**Picking one of the films with (0001) faces by its ionisation energy**

Goal: find, among 9 films with (0001) faces, one with an ionisation energy of 2.1 eV (±0.1 eV). Each candidate is calculated in turn with PBE+D3 in GPAW. All structures had been relaxed with PBE before these runs. Here are the candidates with their band gap, taken from earlier calculations:

| candidate | crystal structure | film | band gap (eV) |
|---|---|---|---|
| Ge15P2N18(0001) | – | 8 Å, P at the surface | 0.91 |
| Si3N4(0001) | P6_3/m | 4.4 Å | 1.20 |
| K3P(0001) | P6_3/mmc | 20.3 Å | 0.24 |
| AlGaO3(0001) | R-3 | 8.9 Å | 3.45 |
| In2O3(0001) | R-3c | 7.4 Å | 1.52 |
| Ge3N4(0001) | – | 8 Å, N at the surface | 0.64 |
| Ge15Sb2N18(0001) | – | 8 Å, Sb at the surface | 0.72 |
| Ge15As2N18(0001) | – | 8 Å, As at the surface | 0.85 |
| Al2O3(0001) | R-3c | 8.7 Å | 4.69 |

Earlier results for films with (0001) faces show that a larger band gap mostly goes with a higher ionisation energy, which guides the choice here.

AlGaO3(0001) goes first and gives an ionisation energy of 6.6 eV.

Too high. A smaller band gap should help, so K3P(0001) (0.24 eV) comes next and yields 2.1 eV.

So this one matches 2.1 eV, and the search ends here.